Search among crystals that contain arsenic for a wanted Young's modulus

Question: which of 12 crystals that contain arsenic has a Young's modulus of 41 GPa, within 4 GPa? The Young's modulus is calculated for one candidate at a time with SevenNet-0 in SevenNet.

Known volume per atom per candidate, taken from previous calculations:

| candidate | structure | volume per atom (Å³) |
|---|---|---|
| GaB3Sb2As2 | P3m1 | 18.05 |
| AlIn2As3 | Cm | 27.49 |
| Al6Sb2AsP3 | Pm | 23.76 |
| Ga6Sb2AsP3 | Pm | 23.78 |
| CoNiAsP | P3m1 | 13.05 |
| In2BAs2P | I-4m2 | 22.08 |
| CaAgAs | P-62m | 21.95 |
| MnCoAs2 | Pmn2_1 | 13.77 |
| Cd2SiGeAs4 | I-4 | 25.69 |
| Ta3Nb3As2P4 | Imm2 | 16.78 |
| Al6AsP5 | P-4m2 | 21.22 |
| Ba2LaAsO6 | Fm-3m | 15.32 |

Among crystals that contain arsenic, those with a larger volume per atom have mostly had a lower Young's modulus in earlier results. The choice follows this trend.

Run 1: Ga6Sb2AsP3. Result 59 GPa.

A larger volume per atom should lower the result. Candidate Cd2SiGeAs4 (25.69 Å³) gives 41 GPa.

The target was 41 GPa, and this crystal meets it. Search stopped after two runs.